### Finding the biaxial strain in the (0001) plane that gives ZnS (wurtzite) a chosen in-plane stress

We seek the biaxial strain in the (0001) plane at which ZnS (wurtzite) has an in-plane stress of 2.903 GPa, within 0.300 GPa. The calculations use PBE in SIESTA. The search is limited to the settings -2, -1, +1 and +2 %.

The search begins at -2 %. This gives -3.114 GPa. The value so far is too low. We know that more stretching needs more tensile stress. The next setting is therefore -1 %. It gives -1.468 GPa. Draw a straight line through the last two points. It meets the target near +1.7 %. At +2 %, the closest setting, we get 2.818 GPa. This is within tolerance. The answer is +2 %, where the value is 2.818 GPa. The search used three runs.

The table lists every run described above, in the order in which it was made.

```
strain (%)  in-plane stress (GPa)
-2                         -3.114
-1                         -1.468
2                           2.818
```